At which biaxial strain in the (0001) plane does the strain normal to the plane of TiSi4C5 (R3m) reach 0.570 %, within 0.050 %? We answer this with PET-MAD-S 1.6+D3(BJ) calculations in UPET. The accessible settings are restricted to -2, -1, +1 and +2 %.

The run at -1 % returns 0.285 %. The current value is too low, and a crystal that is stretched in a plane usually gets thinner across it. The search therefore moves to -2 %, with 0.594 %. With this result within tolerance, the search for 0.570 % ends. Interpolated, the setting for exactly 0.570 % is about -1.92 %.